The target is a minimum direct gap of 1.95 eV for WSeS (single layer), to within 0.01 eV. Runs with GFN1-xTB in tblite at different values of the strain along the line at right angles to a shortest lattice vector under uniaxial stress are used to locate it. The available settings for this search are 0, +1, +2 and +3 %, so the answer has to be taken from these alone.

The first run, at 0 %, gives 2.13 eV. The starting setting was at one end of the range, and the value it produced is too high. This leaves only settings on one side to try. We therefore continue with +2 %, which yields 1.98 eV. Going further in the same direction, to +3 %, gives 1.91 eV. Since the settings +2 % and +3 % are neighbours and their results bracket the target of 1.95 eV without either falling within the tolerance, no available setting satisfies the requirement. The closest is +2 %, which gives 1.98 eV. A straight-line estimate puts the target at about +2.4 %.